Problem: find one of 11 crystals that contain cadmium with an effective electron mass of 0.080 mₑ, allowing 0.010 mₑ. Calculations use PBE in VASP, one candidate at a time.

For each candidate, the band gap from earlier calculations is:

\begin{tabular}{lr}
\hline
candidate & band gap (eV) \\
\hline
MgCd3S4 (P-43m) & 1.6 \\
Al2Cd3SnO8 (Cm) & 0.7 \\
Mg2Zn3Cd2S7 (R3m) & 1.5 \\
Cd6Te3Se2S (Cm) & 0.3 \\
Be4CdSe5 (I-4m2) & 2.3 \\
CdHgSb2S4Cl2 (Pmn2\_1) & 1.4 \\
Cd3HgSb4S8Cl4 (Pm) & 1.5 \\
Zn4CdSe5 (I-4m2) & 0.9 \\
Mg3CdTe3S (Pmm2) & 1.4 \\
MgZnCd2Se4 (Pc) & 1.0 \\
Mg2Cd2Te3Se (Pmm2) & 1.2 \\
\hline
\end{tabular}

In earlier results for crystals that contain cadmium, crystals with a larger band gap mostly have a larger effective electron mass. This rule, which applies to crystals that contain cadmium, directs the search. For Cd3HgSb4S8Cl4, the first candidate, the calculation gives 0.459 mₑ. The value exceeds the target, so the choice moves to a smaller band gap. Cd6Te3Se2S (0.3 eV) gives 0.052 mₑ. The result is below target, so a larger band gap is called for. Zn4CdSe5 has 0.9 eV and comes out at 0.081 mₑ. This is the required crystal. The search took three runs.